ZnO (zinc blende): the share of O replaced by S that gives a chosen transverse speed of sound

This search looks for the share of O replaced by S that gives ZnO (zinc blende) a transverse speed of sound of 3.024 km/s, within 0.060 km/s. All runs use PBEsol+D3 in SIESTA. The choice is limited to 0, 25, 75 and 100 %. Runs at other settings are not possible.

The first run is at 25 %. It gives 2.722 km/s. The value lies below the target. A second run at 75 % should show the direction. It gives 2.733 km/s. Not far enough yet. Going on to 100 % gives 3.030 km/s. This lies within the tolerance. The search ends.